The aim is to find the share of Si replaced by Sn at which the density of SiGe (zinc blende) reaches 3.84 g/cm³, within 0.07 g/cm³. This is determined from PBE calculations in the unnamed code. Results can be obtained for 0, 25, 50, 75 and 100 %, and for no setting in between or beyond.

Starting at 50 %, the result is 4.72 g/cm³. The result lies above the target. With only one run the trend is unknown, so 75 % is tried next and gives 5.04 g/cm³. The change moved away from the target. A run on the other side, at 25 %, gives 4.31 g/cm³. The change was in the right direction but too small. A run further on, at 0 %, gives 3.81 g/cm³. This run is within the tolerance. No further settings are tried. Interpolated between the runs, the setting for exactly 3.84 g/cm³ is about 1.5 %.